**Selecting from crystals that contain aluminium by effective electron mass**

From a set of 10 crystals that contain aluminium, a crystal with an effective electron mass of 0.46 mₑ, within 0.01 mₑ, is to be found. For this, optB86b-vdW calculations in VASP 6.6.1 are carried out on one candidate after another.

Earlier calculations provide the band gap for every candidate. These values are given in the following table.

| candidate | band gap (eV) |
|---|---|
| AlGa2N3 (I-4m2) | 2.38 |
| Zn2AlAgSe2S2 (Fmm2) | 1.38 |
| AlGaSbP (P222_1) | 0.37 |
| AlBPN (P-6m2) | 0.83 |
| ScAlN2 (P4/mmm) | 0.70 |
| AlBSbP (P3m1) | 0.67 |
| AlBN2 (P3m1) | 4.25 |
| AlB2N3 (I-4m2) | 3.25 |
| InAlN2 (P3m1) | 0.92 |
| GaAlN2 (R-3m) | 2.27 |

In earlier results for crystals that contain aluminium, the effective electron masses and band gaps mostly rise together: a larger band gap goes with a larger effective electron mass. The search draws on this. For GaAlN2, the first candidate, the result is 0.32 mₑ. As the value is too low, a candidate with a larger band gap is selected, namely AlB2N3, with 3.25 eV. Its result is 0.44 mₑ. Since the value falls short of the target, the next candidate should have a larger band gap. The calculation for AlBN2, whose band gap is 4.25 eV, gives 0.50 mₑ. The search is concluded without a match. On the basis of the results so far and the rule guiding the search, the desired crystal should have a band gap between 3.25 eV and 4.25 eV, yet none of the untried candidates falls within that interval. The closest result was that of AlB2N3, at 0.44 mₑ.